This page records a search for the pressure that brings the lattice parameter a of Pb5Te2SeS2 (I4mm) to 4.3808 Å (tolerance 0.0020 Å), using r2SCAN as implemented in VASP 6.6.1. Runs can be carried out at 0, 0.5, 1, 1.5 and 2 GPa and at no other settings.

The first run, at 0 GPa, gives 4.4202 Å.

So far the value is too high. It is known that pressure usually shortens the lattice parameters. The search therefore continues with 1 GPa, and the result is 4.3946 Å.

The last two runs, joined by a straight line, point to approximately 1.54 GPa. At 1.5 GPa, the closest available setting, the value is 4.3820 Å.

This result is close enough to the target, within the stated tolerance, and the search ends at this point.